### A wanted density for Ni6SiGe (P4/mmm): finding the right biaxial strain in the (001) plane

For Ni6SiGe (P4/mmm), a density of 9.028 g/cm³ is wanted, with a tolerance of 0.020 g/cm³. The biaxial strain in the (001) plane is changed from run to run, and the density is calculated each time with PBEsol in VASP 6.6.1. It should be kept in mind that runs are possible at -3, -2, -1 and 0 % and at no other settings.

A value of 8.801 g/cm³ is found in the first run, which is made at 0 %. So far the result is too low. It is known that stretching a crystal usually lowers its density. Accordingly, −1 % is tried next, and 8.885 g/cm³ is obtained.

From the last two runs, a straight line gives about −2.7 % for the target. The closest available setting, −3 %, is chosen, and 9.071 g/cm³ is found. The target lies between the results at −3 % and −1 %, so the next run is made at −2 %, between the two. It gives 8.975 g/cm³. For the target of 9.028 g/cm³, the two neighbouring settings −3 % and −2 % bracket the value, but each misses it by more than the tolerance. The closest result is therefore taken: 9.071 g/cm³, obtained with −3 %. A linear estimate places the target at about −2.6 %.